Among 12 crystals of space group Amm2, we seek one whose formation energy is −0.7742 eV/atom, to within 0.0900 eV/atom. Each candidate is calculated in turn with PBEsol, using VASP. Earlier work has established the mean nearest-neighbour distance of all candidates. The values are as follows.

```
candidate     mean nearest-neighbour distance (Å)
Sr3Ca3Zn2Au2                                3.084
MgCuO2                                      1.980
Ba2NbBiO6                                   2.138
Mg3CdO4                                     1.990
SrTi3Pb2O9                                  2.010
AgAu2PdPt2                                  2.772
Ti4Ta4CN7                                   2.118
Pd4Pt2Si3                                   2.442
GeSnSeS                                     2.670
TiSnPb2O6                                   2.045
ZnCd3S4                                     2.424
Ga3InP4                                     2.377
```

The choice is guided by a tendency seen in earlier results for crystals of space group Amm2: a larger mean nearest-neighbour distance mostly goes with a higher formation energy.

1. The first calculation, for TiSnPb2O6, yields a formation energy of −1.9456 eV/atom.
2. The value lies below the target, which points to a crystal with a larger mean nearest-neighbour distance. For Pd4Pt2Si3, with 2.442 Å, the result is −0.7703 eV/atom.

The result matches the target of −0.7742 eV/atom within the tolerance, so this is the crystal we were looking for.